## Finding the strain along [001] under uniaxial stress that gives FeNi9Pt2 (P4/mmm) a chosen volume per atom

For FeNi9Pt2 (P4/mmm), the task is to locate the strain along [001] under uniaxial stress that gives a volume per atom of 11.854 Å³, with a tolerance of 0.006 Å³. The runs are done with PBE in VASP. We cannot choose the setting freely, because runs are possible only at -2, -1, 0, +1 and +2 %.

We start at 0 % and obtain 11.843 Å³. Our current result is too low. We know from physics that stretching a crystal usually gives it more volume. This points to +1 % as the next setting, and the calculation gives 11.873 Å³. At this point the target of 11.854 Å³ is bracketed by the neighbouring settings 0 % and +1 %, yet both results still miss the tolerance. The closest result belongs to 0 %, namely 11.843 Å³. If we join the two results by a straight line, it crosses the target at about +0.4 %.